## Finding the biaxial strain in the (001) plane at which MnO2 (rutile) reaches a target density

We want to know at which biaxial strain in the (001) plane the density of MnO2 (rutile) comes to 5.45 g/cm³, allowing 0.01 g/cm³ either way. PBEsol calculations in the unnamed code will tell us. You can only run the calculation at the following settings: -1.5, -1, -0.5 and 0 %.

The calculation at 0 % comes out at 5.34 g/cm³. So far the value is too low. Since stretching a crystal usually lowers its density, the next run uses -0.5 %, which gives 5.38 g/cm³. Drawing a straight line through the last two results, we expect the target at about -1.38 %. We run at the closest available setting, -1.5 %, and get 5.45 g/cm³. This is within the tolerance, so the search ends here.